Locating a prescribed density of states near the Fermi level among crystals that contain tantalum

The task is to identify, among 13 crystals that contain tantalum, one with a density of states near the Fermi level of 0.39 states/eV per atom within 0.03 states/eV per atom. Calculations with PBEsol in VASP are carried out for one candidate at a time.

Earlier calculations give the following values of the volume per atom for the candidates.

```
candidate,volume per atom (Å³)
Ta3Ru2 (P4/mmm),15.9
Ta6AlNi (Pm-3),16.5
ScTaIn2As2 (F222),18.9
Ta2RuRe (Heusler),15.7
ZrHf2TaN4 (R-3m),11.2
Ti3Ta2CN4 (Cm),10.2
Ta2VN3 (P-6m2),10.0
TaNbC2 (P-4m2),13.8
TaReW (Amm2),15.9
Ta2WB6 (R-3m),8.9
TaRh (P4/mmm),15.4
ZrTaCu (I4mm),16.9
Ta3NbC4 (C2/m),11.0
```

Earlier results for crystals that contain tantalum show that those with a larger volume per atom mostly have a higher density of states near the Fermi level, and this guides the choice of candidates. The first candidate is Ta3NbC4, whose density of states near the Fermi level comes out as 0.33 states/eV per atom. The last result is too low, so a crystal with a larger volume per atom was taken next: ZrHf2TaN4, with a volume per atom of 11.2 Å³. It gave 0.35 states/eV per atom. The result lies below the target. Accordingly, TaNbC2 was selected, whose volume per atom of 13.8 Å³ is larger. Its calculation yielded 0.42 states/eV per atom. As this agrees with the target of 0.39 states/eV per atom, the crystal in question is the one sought, found after three runs.